We looked for a crystal among 11 crystals of two elements whose band gap is 6.4 eV, with a tolerance of 0.4 eV. Each candidate was calculated in turn with G0W0@PBE in VASP. All crystal structures come from an earlier relaxation with PBEsol. For every candidate the mean atomic mass is already known, and we list it here.

```
candidate           mean atomic mass (u)
HgTe (P3_221)                     164.09
Al2Se3 (R3)                        58.18
BaSe (rock salt)                  108.15
NaS (P6_3/mmc)                     27.52
CuI (zinc blende)                  95.22
ZnTe (zinc blende)                 96.49
FeP2 (Pnnm)                        39.26
BP (wurtzite)                      20.89
MgF2 (fluorite)                    20.77
AlN (rock salt)                    20.49
BeF2 (P6_222)                      15.67
```

Among crystals of two elements, earlier results show that a smaller band gap is mostly found where the mean atomic mass is higher. This guided our choice.

First we calculated Al2Se3: 2.4 eV. This is lower than we want, so we went to BeF2, whose mean atomic mass of 15.67 u is lower. We get 12.7 eV. A linear estimate based on the last two results gives a mean atomic mass of about 41.67 u. Of the remaining crystals, FeP2 is closest at 39.26 u, and its result is 0.5 eV. The linear estimate from the last two results is a mean atomic mass of about 27.85 u. We chose NaS, the nearest of those left at 27.52 u, and got 3.0 eV. The result is too low. AlN, with a mean atomic mass of 20.49 u, is a candidate with a lower mean atomic mass, and it gives 6.3 eV. This crystal fits the target of 6.4 eV, and the search ends after five runs.